At which share of La replaced by Lu does the band gap of LaAlO3 (cubic perovskite) come to 4.671 eV, within 0.010 eV? This question is answered here with HSE06 calculations in the unnamed plane-wave code. Only the settings 0, 25, 50, 75 and 100 % were available for the runs.

At 0 %, the first calculation gives 4.877 eV. Run one used an end setting and came out too high. That leaves settings on one side only. Next is 50 %, which gives 4.726 eV. A straight line through the last two runs reaches the target at about 68 %, so the next run was made at the nearest available setting, 75 %, which gives 4.724 eV. Because the last step was in the right direction but too small, 100 % was tried next, further along, and it gives 4.671 eV. That is within the tolerance, so this run concluded the search.